# Search over the share of Nb replaced by As for a target density of states near the Fermi level of Nb (bcc)

The question was at which share of Nb replaced by As Nb (bcc) would have a density of states near the Fermi level of 0.688 states/eV per atom, to within 0.040 states/eV per atom. Calculations with TM in VASP were used to answer it. Before these calculations, all structures had been relaxed with r2SCAN. Runs were possible only at the settings 0, 3.12, 6.25 and 12.5 %, so the calculations were limited to these values.

At 0 %, the first calculation gave 1.462 states/eV per atom.

With the first result too high at the outermost setting, only one direction was left to search. I then ran 3.12 %, and it gave 1.274 states/eV per atom.

A straight line through the last two runs reached the target at about 12.8 %. The nearest available setting was 12.5 %, which gave 0.699 states/eV per atom.

The result was within the tolerance, and the search ended here after three runs.